This section describes how I searched for the biaxial strain in the (001) plane at which the minimum direct gap of AlCu2BS4 (I-4) equals 3.15 eV within 0.01 eV, with calculations at the HLE17 level in VASP. I took the geometries from a prior relaxation with HSE06. Only -0.8, 0, +0.8 and +1.6 % can be used as settings.

Starting at 0 %, I obtain 3.11 eV.
The first result lies below the target. To find out which way to go, I made a second run at +1.6 % and obtained 3.05 eV.
Drawing a straight line through the two most recent results puts the target at roughly −1.07 %. The nearest setting I can use is −0.8 %. It gives 3.15 eV.
This meets the target: at −0.8 %, the value is 3.15 eV.

For reference, all of these runs are collected in the following table in the order I made them.

| strain (%) | minimum direct gap (eV) |
|---|---|
| 0 | 3.11 |
| 1.6 | 3.05 |
| −0.8 | 3.15 |